The strain along a shortest lattice vector under uniaxial stress at which Bi2Sb2Te5Se (single layer) has a film height of 7.47 Å (tolerance 0.01 Å) is determined from a series of PBEsol calculations with VASP. Calculations are available only at 0, +0.75, +1.5 and +3 %.

An initial calculation at +0.75 % gives 7.44 Å. Below target, direction unknown. A second run at 0 % gives 7.47 Å. This meets the target within the tolerance. No further runs were made.